Among 12 crystals of space group R-3c that contain oxygen, a crystal with a longitudinal speed of sound of 8.00 km/s is sought, with a tolerance of 0.20 km/s. Each candidate is calculated in turn, using MACE-MPA-0 in MACE 0.3.16. Earlier calculations provide the mean nearest-neighbour distance of the candidates. The following table summarises them.

| candidate | mean nearest-neighbour distance (Å) |
|---|---|
| NbCuO3 | 2.01 |
| LiAsO3 | 1.77 |
| Ga2O3 | 1.95 |
| LaAlO3 | 2.04 |
| In2O3 | 2.16 |
| Rh2O3 | 2.06 |
| TaCuO3 | 2.02 |
| Sr3CaPtO6 | 2.24 |
| Cs6I4O | 3.28 |
| GaBO3 | 1.51 |
| Al2O3 | 1.87 |
| MgCO3 | 1.46 |

Within crystals of space group R-3c that contain oxygen, earlier results show a trend. Those whose mean nearest-neighbour distance is larger mostly have a longitudinal speed of sound that is lower. This trend guides which candidate is taken next.

The first calculation is for Rh2O3. It yields a longitudinal speed of sound of 6.51 km/s. Being below the target, this calls for a candidate with a smaller mean nearest-neighbour distance. LiAsO3, at 1.77 Å, gives 3.80 km/s. The rule of thumb fails for LiAsO3, whose result moved away from the target. The mean nearest-neighbour distance does not determine everything. A result that is too low calls for a smaller mean nearest-neighbour distance. The candidate MgCO3 has 1.46 Å. It yields 8.04 km/s. With this result, the target of 8.00 km/s is met within the tolerance. The crystal sought has thus been found.